Setting the volume per atom of Si7Ge3 (Cm) through the strain along [010] under uniaxial stress

The aim here is to find the strain along [010] under uniaxial stress that gives Si7Ge3 (Cm) a volume per atom of 21.18 Å³ within 0.01 Å³. All calculations were done with SevenNet-l3i5 in SevenNet 0.13.0. Only -2.4, -1.6, -0.8 and 0 % can be used as settings.

The first run, at 0 %, gives 21.33 Å³. I found the value to be too high. As stretching a crystal usually gives it more volume, the next setting to try was -0.8 %, and it gave 21.26 Å³. A straight line through the last two runs reaches the target at about -1.71 %. The nearest available setting is -1.6 %, which gives 21.18 Å³. That is close enough to the target of 21.18 Å³, and no further runs were needed.